Candidate search for a given lattice thermal conductivity at 300 K among crystals of space group R-3m

The question is which of 15 crystals of space group R-3m reaches a lattice thermal conductivity at 300 K of 8.0 W/(m K) within 0.6 W/(m K). Calculations with PET-OMat-S in UPET 0.3.1 address one candidate at a time.

The table below lists the transverse speed of sound of every candidate, taken from earlier calculations.

\begin{tabular}{lr}
\hline
candidate & transverse speed of sound (km/s) \\
\hline
Ca2PBr & 2.679 \\
Ba2PBr & 1.874 \\
Ba2PI & 1.726 \\
ScAlN2 & 5.820 \\
Mg2ZnCdO4 & 3.562 \\
LiScS2 & 3.593 \\
InAlN2 & 4.239 \\
GaAlN2 & 5.217 \\
Y2ScInN4 & 3.991 \\
AlCuO2 & 3.861 \\
MgGeN2 & 5.116 \\
NaInS2 & 2.648 \\
Mg3Zn2O5 & 4.127 \\
RbBiSe2 & 1.793 \\
Al2CO & 5.954 \\
\hline
\end{tabular}

Among crystals of space group R-3m, a higher transverse speed of sound mostly goes with a higher lattice thermal conductivity at 300 K, according to earlier results. The search uses this.

Starting with LiScS2, the calculation gives 4.1 W/(m K). Below target. Mg3Zn2O5, whose transverse speed of sound is higher at 4.127 km/s, gives 7.0 W/(m K). Linear estimate: target at transverse speed of sound ≈ 4.311 km/s. The closest remaining candidate, InAlN2 at 4.239 km/s, gives 8.7 W/(m K). The search ended without a match. The results so far and the search rule place the wanted transverse speed of sound between 4.127 km/s and 4.239 km/s. No untried candidate falls in that range. The closest result was for InAlN2, at 8.7 W/(m K).